Which pressure gives YSc3InN5 (Imm2) a lattice parameter a of 3.274 Å within 0.006 Å? Runs with PBE in CP2K 2026.2 answer this. Only the settings 0, 5, 10 and 15 GPa are available for runs.

First run at 5 GPa gives 3.259 Å.

Current value: too low. Because pressure usually shortens the lattice parameters, the search moves to 0 GPa and obtains 3.287 Å.

Search ended without a match. Results for the adjacent settings 0 GPa and 5 GPa enclose 3.274 Å but are outside tolerance. 0 GPa comes closest with 3.287 Å, and a straight line between the two crosses the target near 2.3 GPa.